# Finding a crystal with the right electronic permittivity among crystals of three elements

The task is to find, among 15 crystals of three elements, a crystal with an electronic permittivity of 5.73, to within 0.20, calculating one candidate at a time with PBEsol in VASP 6.6.1.

Each candidate's minimum direct gap is already known from earlier calculations, and the table below lists them:

| candidate | structure | minimum direct gap (eV) |
|---|---|---|
| Zr3Si3N8 | P-6 | 2.06 |
| YAuO2 | P6_3/mmc | 2.62 |
| Hf3SnO8 | Immm | 2.66 |
| ScNO4 | I4_1/amd | 3.36 |
| Mg2SiO4 | Pnma | 4.71 |
| AlAuS2 | R-3m | 2.00 |
| LiAlC | half-Heusler | 3.36 |
| VBO4 | I-4 | 2.96 |
| TiGeO3 | R-3 | 1.45 |
| Ti3GeO8 | P-4m2 | 2.33 |
| LiBeN | P2_1/c | 2.82 |
| Rb2TeCl6 | Fm-3m | 2.71 |
| AlAgO2 | P3m1 | 1.91 |
| CaMg3Se4 | Cm | 2.39 |
| TiGeO4 | P-4m2 | 2.05 |

Among earlier results for crystals of three elements, those with a larger minimum direct gap mostly have a lower electronic permittivity, so that is what guides the choice here.

1. Our first pick is LiBeN. It comes out at 4.54.
2. We're below the target, so we pick CaMg3Se4, whose minimum direct gap of 2.39 eV is smaller. That gives 4.62.
3. Since that is too low, AlAgO2, with a smaller minimum direct gap of 1.91 eV, is next. Result: 5.64.

That settles it: this crystal is the one we were looking for.